This brief searches 10 films that contain indium for one whose electron affinity is 2.281 eV, to within 0.100 eV. Each candidate is calculated in turn with SCAN, using VASP. Before these calculations, all structures were relaxed with PBEsol. Below, the band gap of each candidate is given as found in earlier calculations.

```
candidate,crystal structure,film,band gap (eV)
Al2Ga2InP5(100),Imm2,5.9 Å,0.4
In5Sb2As3(110),–,"11 Å, Sb at the surface",0.5
Y2ScInN4(110),P4mm,9.5 Å,1.4
GaIn3N4(010),Cm,3.4 Å,1.4
Al3InO6(0001),–,"9 Å, In at the surface",2.4
AlGa2In2As5(010),Cm,6.2 Å,0.6
ScInN2(110),P4/mmm,11.4 Å,0.3
AlIn2Sb3(11-20),P3m1,9.1 Å,0.9
AlIn2Cu3O6(100),C2/m,7.0 Å,0.2
Ga5In3Sb2N10(11-20),–,"8 Å, Sb at the surface",1.6
```

Within films that contain indium, those with a larger band gap have mostly shown a smaller electron affinity in earlier results, and this guides the search.

We start with AlGa2In2As5(010), which gives 4.700 eV.

This is too high, so a crystal with a larger band gap is tried next: Al3InO6(0001), whose band gap is 2.4 eV. It gives 2.276 eV.

That matches the target of 2.281 eV, so this is the crystal that was sought.